For Co2C (Pnnm), find the thickness of a film with (100) faces that gives a density of states near the Fermi level of 1.301 states/eV per atom, to within 0.020 states/eV per atom. You compute each setting with PBEsol in GPAW 26.7.0. Only the settings 4.3, 6.4, 8.6 and 10.7 Å are available for runs.

The search begins at 10.7 Å, which gives 1.190 states/eV per atom. Since the first run sits at an end of the available range and falls short of the target, the search continues on the one side that is left. The next run uses 6.4 Å and gives 1.381 states/eV per atom. Between 6.4 Å and 10.7 Å the value crosses the target, so 8.6 Å comes next. It gives 1.305 states/eV per atom. With this result the search is complete.